## Crystals that contain niobium screened by formation energy

Target: a formation energy of -2.695 eV/atom within 0.100 eV/atom. Candidates: 14 crystals that contain niobium. Calculations: PBEsol, GPAW, one at a time.

Volume per atom of the candidates, from earlier calculations:

```
candidate,volume per atom (Å³)
TaNb3P4 (Cc),15.5
Hf3TiNb2N6 (P-3m1),10.8
Nb2O5 (C2/m),13.8
ZrHfNb2W2 (Imm2),18.6
BaSrNb2O6 (Fm-3m),13.2
TaNbMo2 (P4/mmm),16.3
Hf4Ta5NbSi6 (P3),16.7
TiNbAlW (P4mm),16.1
ZrTi3Nb2N6 (P4/mmm),10.2
Nb3Sb (Pm-3n),17.9
TaNbB2O8 (I-4m2),8.8
Nb4Zn3Al6Si3 (Pmm2),15.0
Nb3Al3C5 (P6_3/mmc),11.0
NbCo6Ge6 (P6/mmm),12.6
```

Trend for crystals that contain niobium from earlier results: larger volume per atom, mostly higher formation energy. The candidates are chosen accordingly.

First, TaNbMo2. Result: -0.160 eV/atom.

Too high. Next candidate, smaller in volume per atom: ZrTi3Nb2N6 (10.2 Å³), with -1.658 eV/atom.

Too high, so a crystal with a smaller volume per atom is next: TaNbB2O8, with volume per atom 8.8 Å³. It gives -2.736 eV/atom.

This meets the target of -2.695 eV/atom, so the search ends with this crystal.